Search for a target isotopically pure lattice thermal conductivity at 300 K among crystals that contain tellurium

Calculations with r2SCAN in the unnamed code, made for one candidate at a time, are used to identify which of 13 crystals that contain tellurium has an isotopically pure lattice thermal conductivity at 300 K of 6.1 W/(m K), within 0.3 W/(m K).

The mean atomic mass is already known for every candidate and is listed below.

| candidate | mean atomic mass (u) |
|---|---|
| CdTe (zinc blende) | 120.0 |
| Cd2TeSe (I-42d) | 107.8 |
| MgCd5Te4Se2 (P3m1) | 104.6 |
| MgAg2SnTe4 (I-42m) | 108.6 |
| ZnCd4Te3Se2 (R3m) | 105.6 |
| ZnAg2GeTe4 (I-4) | 108.0 |
| TlAgHg2Te4 (I-42m) | 153.0 |
| Tl2CuAgTe4 (I-4) | 136.3 |
| ZnCdTeSe (Pmm2) | 96.1 |
| Zn5TeSeS3 (R3m) | 63.0 |
| ZnCu2GeTe4 (I-4) | 96.9 |
| Zn4Te2SeS (P3m1) | 78.5 |
| MgCd3Te2Se2 (P3m1) | 96.8 |

Previous results show a trend within crystals that contain tellurium: a higher mean atomic mass mostly goes with a lower isotopically pure lattice thermal conductivity at 300 K. The search uses this to choose.

The search starts with ZnAg2GeTe4, whose isotopically pure lattice thermal conductivity at 300 K is found to be 1.5 W/(m K). This is too low, so a crystal with a lower mean atomic mass comes next: Zn4Te2SeS, whose mean atomic mass is 78.5 u. It gives 8.0 W/(m K). From a straight line through the two latest points, a mean atomic mass of about 87.1 u is expected to meet the target. Next comes ZnCdTeSe, whose mean atomic mass of 96.1 u is the closest available, with a result of 6.1 W/(m K). In total three runs were needed to find the crystal that was looked for.